## Search over pressure for a wanted longitudinal speed of sound of CaMg2Sb2 (P-3m1)

For CaMg2Sb2 (P-3m1), the pressure was sought at which the longitudinal speed of sound equals 4.887 km/s, within 0.040 km/s. The answer was obtained from PET-OMAD-S calculations in UPET. The settings at which runs are possible are limited to 0, 2, 4, 6 and 8 GPa.

The search was started at 0 GPa, where 4.345 km/s was obtained.

Since the first run already used an extreme setting and its value came out too low, the search could only continue in one direction. The next run was made at 2 GPa, which gave 4.585 km/s.

By a linear estimate through the last two runs, about 4.5 GPa would be needed. At 4 GPa, the nearest setting available, 4.774 km/s was obtained.

A straight line through the last two runs reaches the target at about 5.2 GPa. The nearest available setting, 6 GPa, was run next and gave 4.912 km/s.

The target of 4.887 km/s is met within the tolerance, so no further runs were needed.